This search looked for a crystal among 14 crystals of four elements whose maximum zone-centre phonon frequency without LO shift was 572.0 cm⁻¹ to within 20.0 cm⁻¹. Each candidate was calculated separately with PET-MAD-S 1.6 in UPET.

Earlier calculations had already given volume per atom for every candidate. These values are listed below.

```
candidate    structure  volume per atom (Å³)
MgSn2Pb2Te5       P4mm                 31.76
MgZn3Bi2S       P4/mmm                 25.49
Sn2Pb3Te4Se         Cm                 33.27
Sr2Ag2BiAs       P-6m2                 27.55
AlIn3SbN3         Pmm2                 17.89
HgPb2Te2S         P3m1                 39.36
ZrHfTi2N4           Cm                 10.81
Hf2NbVSi4         Pmmm                 15.98
HfSi2Ge3N8          Pm                 12.35
Si3GeSnC3           Cm                 13.82
LaYNi2Se6       P4/mmm                 20.87
Ga2In2SeS3          Pm                 23.89
AlGa3SbP5          R3m                 22.12
Cu2SiSeS2         Imm2                 18.54
```

Among crystals of four elements, a larger volume per atom had mostly gone with a lower maximum zone-centre phonon frequency without LO shift in earlier results, and the choice was guided by this.

1. The first candidate was Si3GeSnC3, with a maximum zone-centre phonon frequency without LO shift of 720.9 cm⁻¹.
2. Since the last result exceeded the target, Cu2SiSeS2 was tried next, as its volume per atom of 18.54 Å³ was larger. It gave 523.1 cm⁻¹.
3. A straight line through the last two results put the target at a volume per atom of about 17.37 Å³. Of the remaining candidates, AlIn3SbN3 came nearest, with 17.89 Å³, and it gave 583.4 cm⁻¹.

The tolerance was met with this crystal, and the search ended.